## Finding the biaxial strain in the (010) plane at which Si3GeSn2N8 (Pm) reaches a target volume per atom

The question here is at which biaxial strain in the (010) plane the volume per atom of Si3GeSn2N8 (Pm) reaches 12.400 Å³, within 0.030 Å³. Calculations with PET-OMat-S in UPET are used to answer it. Within this work, runs are possible at -3, -2, -1 and 0 % and at no other settings.

At 0 %, the first run yields 12.814 Å³.

It is known that stretching a crystal usually gives it more volume. With the present value too high, the next run therefore uses -2 %, which yields 12.396 Å³.

Since this result is close enough to the target of 12.400 Å³, the search ends.

Between the runs, interpolation places exactly 12.400 Å³ at about -1.98 %.